The question is at which biaxial strain in the (001) plane the strain normal to the plane of NbFePb2O6 (P4/mmm) reaches 0.71 %, within 0.10 %. I answered it with MACE-MPA-0 calculations in MACE 0.3.16. I can only run it at -1.6, -0.8, +0.8 and +1.6 %.

Starting at +1.6 %, I got −1.40 %.

The current value is too low. The relevant fact here is that a crystal that is stretched in a plane usually gets thinner across it. Following it, the next setting is −0.8 %. That run gives 0.75 %.

That is close enough to the target of 0.71 %, and I stopped there.

An interpolation between the runs places exactly 0.71 % near −0.755 %.